Search among sheets that contain antimony for a target electron affinity

To identify which of 8 sheets that contain antimony had an electron affinity of 3.9 eV within 0.1 eV, the candidates were calculated individually with r2SCAN+D4 in VASP. Before these calculations, the structures were relaxed with r2SCAN+D3(BJ). Previously calculated values of the band gap for the candidates were as follows.

```
candidate      form  band gap (eV)
BiSbTe2Se  2 layers           0.72
Sb2Se3     3 layers           0.38
Sb4Te3Se3  2 layers           0.54
BiSb5Te9   2 layers           0.66
InSbS      4 layers           1.41
BiSbTe3    2 layers           0.73
BiSbTeSe2  2 layers           0.92
SbBr3      2 layers           3.13
```

Earlier results for sheets that contain antimony showed that those with a larger band gap mostly had a smaller electron affinity, and this guided the choice of candidates.

The first candidate was Sb2Se3, whose electron affinity came out as 4.9 eV. As the value exceeded the target, the next candidate was SbBr3, whose band gap was larger at 3.13 eV. The result was 3.9 eV. With this result the search was complete, as the crystal met the target.